The question addressed here is which share of Ti replaced by Zr brings the lattice parameter a of Ti2CN (Pmmm) to 3.0554 Å, to within 0.0030 Å, and it is answered by a series of PBEsol calculations with Quantum ESPRESSO. Within the present set of calculations, the setting can take only the values 0, 4.17, 8.33 and 16.67 %, and values in between are not accessible.

The search opens with a run at 4.17 %, which gives 3.0207 Å. This value is too low, and since a single run does not show which way to go, a second run is made at 8.33 %. It gives 3.0334 Å. A straight line through the last two runs reaches the target at about 15.5 %. The nearest available setting is 16.67 %, and there the calculation gives 3.0572 Å. The target of 3.0554 Å is thus met within the tolerance, which concludes the search.